The task was to find the pressure that brought the density of SnS (rock salt) to 5.403 g/cm³, within 0.020 g/cm³. Each run was a revTPSS calculation done in VASP 6.6.1. We restricted ourselves to 0, 1.5, 3 and 4.5 GPa, because no calculations could be carried out at any other setting.

We began with a run at 0 GPa, which gave 5.156 g/cm³. At this point the value was too low. We knew that pressure raises the density, so we chose 3 GPa as the next setting, on the side that this pointed to. It gave 5.402 g/cm³. The value lay within the tolerance, and the search was complete after two runs.